The goal is a crystal with an effective hole mass of 0.6 mₑ. A deviation of up to 0.1 mₑ is accepted. There are 11 crystals that contain chlorine to choose from. We calculate them one by one with r2SCAN in GPAW.

Earlier calculations provide the band gap for each candidate, as listed in the table.

| candidate | structure | band gap (eV) |
|---|---|---|
| Cs2Tl2Br3Cl3 | Fmm2 | 0.86 |
| Rb2AgSbCl6 | Fm-3m | 1.57 |
| Cs2SnPbBr2Cl4 | I4/mmm | 1.30 |
| K3PCl6 | Fm-3m | 3.24 |
| CsGeBr2Cl | Cm | 1.57 |
| KClO3 | R3m | 5.44 |
| Rb2CuSbCl6 | Fm-3m | 0.83 |
| ScCdS2Cl | P2/m | 1.60 |
| RbZn2BCl2O3 | R32 | 4.36 |
| Cu2BrCl | P3m1 | 0.89 |
| MgHCl | P6_3/mmc | 3.75 |

Among crystals that contain chlorine, earlier results link a larger band gap to a larger effective hole mass in most cases. This guides the search.

The first candidate is K3PCl6. Its effective hole mass comes out at 1.5 mₑ. This lies above the target. We therefore try Rb2AgSbCl6, whose band gap is smaller, at 1.57 eV. Its result is 0.4 mₑ. From the last two results, a linear estimate gives a band gap of about 1.87 eV. Among the remaining crystals, ScCdS2Cl is nearest, at 1.60 eV. The calculation gives 0.6 mₑ. ScCdS2Cl meets the target with 0.6 mₑ. This took three runs.